Search for the share of In replaced by Cd that gives SrAl2InSb (P3m1) a target lattice parameter c

For SrAl2InSb (P3m1), the share of In replaced by Cd is varied until the lattice parameter c equals 8.0510 Å within 0.0200 Å. All runs use PBEsol in CP2K. The available settings are limited to 0, 33.3, 66.7 and 100 %.

A first run at 33.3 % gives 7.9991 Å. Too low. Since one run does not show which way to go, 100 % is tried next and gives 8.2935 Å. The results at 33.3 % and 100 % bracket the target. At 66.7 %, in between, 8.1211 Å is obtained. No setting meets the target. The results for the neighbouring settings 33.3 % and 66.7 % bracket 8.0510 Å, yet both fall outside the tolerance. 33.3 % comes closest, at 7.9991 Å. A straight line between the two results reaches the target near 48 %.

All runs described above are listed below in the order in which they were made.

```
share replaced (%)   c (Å)
33.3                7.9991
100                 8.2935
66.7                8.1211
```